## Thickness of a film with (001) faces needed for a given density of states near the Fermi level in TiSi2 (Cmcm)

At which thickness of a film with (001) faces does TiSi2 (Cmcm) reach a density of states near the Fermi level of 0.47 states/eV per atom, within 0.02 states/eV per atom? Runs with revPBE in VASP 6.6.1 answer this. Before this step, each structure was relaxed with PBEsol. Only 3.6, 5.3, 7.1 and 8.9 Å are open for calculation.

First run at 8.9 Å gives 0.35 states/eV per atom.

Run one sat at the edge of the available settings and came out too low. With one side left to search, 5.3 Å is next. Result: 0.51 states/eV per atom.

The target lies between the results at 5.3 Å and 8.9 Å. Next run at 7.1 Å: 0.46 states/eV per atom.

This result is close enough to 0.47 states/eV per atom, and the search ends.